Using VASP with PBEsol, I looked for the strain along [0001] under uniaxial stress at which the band gap of CaZn2P2 (P-3m1) came to 0.534 eV, allowing a deviation of 0.009 eV. Only the settings -3, -2, -1 and 0 % were available for runs, so I could not check anything in between.

Starting at 0 %, I got 0.721 eV. The result from the first run, made at an end setting, was too high. Because no setting existed past that end, the search could only continue in one direction, and −1 % gave 0.697 eV. That moved in the right direction but fell short, so I went further, to −2 %, which gave 0.617 eV. A straight line through the last two runs reached the target at about −3.0 %. The nearest available setting was −3 %, which gave 0.532 eV. Since that was close enough to 0.534 eV, no further runs were needed.